The density is calculated with PBEsol in the unnamed plane-wave code for one candidate at a time, until one of 17 crystals that contain palladium gives 8.0 g/cm³ within 0.3 g/cm³.

Known values of the mean atomic mass for all candidates are as follows.

```json
[
  {"candidate": "LaPd3Pt2 (P6/mmm)", "mean atomic mass (u)": 141},
  {"candidate": "Pd7RhMo (Fmm2)", "mean atomic mass (u)": 105},
  {"candidate": "Ni3Pd2PtSi3 (Amm2)", "mean atomic mass (u)": 74},
  {"candidate": "Ni5PdSi5Ge (Pmm2)", "mean atomic mass (u)": 51},
  {"candidate": "PdPt5Si5Ge (Pmm2)", "mean atomic mass (u)": 108},
  {"candidate": "Fe2NiPd5 (I4/mmm)", "mean atomic mass (u)": 88},
  {"candidate": "Pd4Si3Ge (Pm)", "mean atomic mass (u)": 73},
  {"candidate": "Ti2NiPdSi4 (Pm)", "mean atomic mass (u)": 47},
  {"candidate": "NiPd2RuGe2 (P-4m2)", "mean atomic mass (u)": 86},
  {"candidate": "CoNiPd2 (R3m)", "mean atomic mass (u)": 83},
  {"candidate": "Cu2PdSn (P-6m2)", "mean atomic mass (u)": 88},
  {"candidate": "ScPdSi (P-62m)", "mean atomic mass (u)": 60},
  {"candidate": "LaPd2Si3 (P6/mmm)", "mean atomic mass (u)": 73},
  {"candidate": "Na2PdH2 (I4/mmm)", "mean atomic mass (u)": 31},
  {"candidate": "Pd2TeSe (P-6m2)", "mean atomic mass (u)": 105},
  {"candidate": "LaPd2Pt3 (Cmmm)", "mean atomic mass (u)": 156},
  {"candidate": "AgAuPdSn2 (P3m1)", "mean atomic mass (u)": 130}
]
```

For crystals that contain palladium, earlier calculations indicate that the density is mostly higher where the mean atomic mass is higher. Candidates are selected with this in mind. The search starts with ScPdSi, for which 6.2 g/cm³ is obtained. Since the value is too low, NiPd2RuGe2 is calculated next for its higher mean atomic mass of 86 u. The result is 10.2 g/cm³. Since the value is too high, Pd4Si3Ge is calculated next for its lower mean atomic mass of 73 u. The result is 8.1 g/cm³. This crystal is therefore the one that was sought, and the search ends.